The density of LiFe3Co3Ge4 (R3m) depends on the biaxial strain in the (11-20) plane, and PBE runs in VASP are used to find where it reaches 7.638 g/cm³, within 0.008 g/cm³. The set of permitted settings is limited to -0.5, 0, +0.5 and +1 %.

The search starts at 0 %, where the result is 7.688 g/cm³.

It is known that stretching a crystal usually lowers its density. As the value so far is too high, +0.5 % is the appropriate next setting. It yields 7.637 g/cm³.

The target of 7.638 g/cm³ is met within the tolerance after two runs.